The band gap of 11 crystals of space group R32 is calculated one candidate after another with HSE06 in the unnamed plane-wave code, until one is within 0.10 eV of 5.44 eV. The calculations used crystal structures relaxed with PBE. Each candidate is listed below with its known mean atomic mass.

| candidate | mean atomic mass (u) |
|---|---|
| KLiTa2O6 | 50.4 |
| RbLiTa2O6 | 55.0 |
| ScInO3 | 41.6 |
| LaTiAl2O6 | 33.7 |
| YScO3 | 36.4 |
| LaYAl2O6 | 37.8 |
| ScGaO3 | 32.5 |
| NaLiTa2O6 | 48.8 |
| ScAlO3 | 24.0 |
| LaAl2BiO6 | 49.8 |
| ScBiO3 | 60.4 |

The choice was guided by earlier results for crystals of space group R32, in which a higher mean atomic mass mostly comes with a smaller band gap.

1. The search begins with NaLiTa2O6, which gives 4.44 eV.
2. The value is under the target. Next is ScInO3, whose mean atomic mass is lower, at 41.6 u. The result is 4.28 eV.
3. For ScInO3, the result moved away from the target despite the rule of thumb. This indicates that mean atomic mass alone is not decisive. Since the value is too low, the next candidate should have a lower mean atomic mass. LaTiAl2O6 (33.7 u) is chosen and gives 0.00 eV.
4. The result for LaTiAl2O6 moved away from the target, against the rule of thumb. The mean atomic mass therefore does not determine the result alone. Because the result is too low, ScAlO3 is calculated next, as its mean atomic mass of 24.0 u is lower. It gives 6.30 eV.
5. Because the result is too high, ScGaO3 is calculated next, as its mean atomic mass of 32.5 u is higher. It gives 5.41 eV.

This is the crystal being searched for, and the search ends after five runs.